## Matching a prescribed minimum direct gap within a set of elemental crystals

Which of 11 elemental crystals has a minimum direct gap of 4.6 eV, within 0.2 eV? I calculate the minimum direct gap candidate by candidate with PBE in Quantum ESPRESSO 7.5.

Earlier calculations give the following volume per atom for the candidates.

| candidate | volume per atom (Å³) |
|---|---|
| Ge (P4_32_12) | 21.572 |
| C (diamond) | 5.690 |
| Si (P4_32_12) | 18.353 |
| Te (P3_221) | 34.425 |
| Si (C2/m) | 21.224 |
| C (R-3) | 5.644 |
| Si (Cmcm) | 21.990 |
| C (Cmcm) | 6.185 |
| Si (diamond) | 20.433 |
| Si (I-43m) | 22.404 |
| C (P4_32_12) | 5.635 |

Earlier results for elemental crystals show that those with a larger volume per atom mostly have a smaller minimum direct gap. I use this to guide the choice of the next candidate.

1. My first calculation is for C (P4_32_12). It gives 5.5 eV.
2. The value is above the target. I move to C (Cmcm), whose volume per atom is larger (6.185 Å³), and obtain 3.6 eV.
3. With the result below the target, I go to a smaller volume per atom and calculate C (R-3) (5.644 Å³). It gives 4.7 eV.

That matches the target of 4.6 eV within the tolerance, and I stop after three runs.